I tried to identify which of 13 crystals of space group Cm that contain selenium has a band gap matching 1.137 eV within 0.060 eV. For this I ran r2SCAN calculations in VASP 6.6.1, one candidate at a time. Before these calculations, I had relaxed the crystal structures with PBE.

Since the mean atomic mass was already available for all candidates, I collected it in this table.

<table>
<tr><th>candidate</th><th>mean atomic mass (u)</th></tr>
<tr><td>Tl3Se2SN</td><td>117</td></tr>
<tr><td>Zn3Hg2Te3Se2</td><td>114</td></tr>
<tr><td>Li6La2SeC2S</td><td>38</td></tr>
<tr><td>Pt2Pb3SeS4</td><td>122</td></tr>
<tr><td>Pb6TeSe3S2</td><td>139</td></tr>
<tr><td>Cd3Se2S</td><td>88</td></tr>
<tr><td>ZrHf2SiSe8</td><td>92</td></tr>
<tr><td>Sn2Pb3SeS4</td><td>107</td></tr>
<tr><td>Zn4TeSeS2</td><td>67</td></tr>
<tr><td>AlGa2InSe6</td><td>76</td></tr>
<tr><td>LiSbSe2</td><td>72</td></tr>
<tr><td>Cs5AgSe2S</td><td>107</td></tr>
<tr><td>LuTa2BiSe8</td><td>115</td></tr>
</table>

My choice was guided by a trend in earlier results for crystals of space group Cm that contain selenium: those with a higher mean atomic mass mostly have a smaller band gap.

I started with Cd3Se2S, which gave 1.045 eV.

This was too low, so I chose a crystal with a lower mean atomic mass next: AlGa2InSe6, whose mean atomic mass is 76 u. It gave 1.111 eV.

This crystal is the one I was looking for, so the search ended there.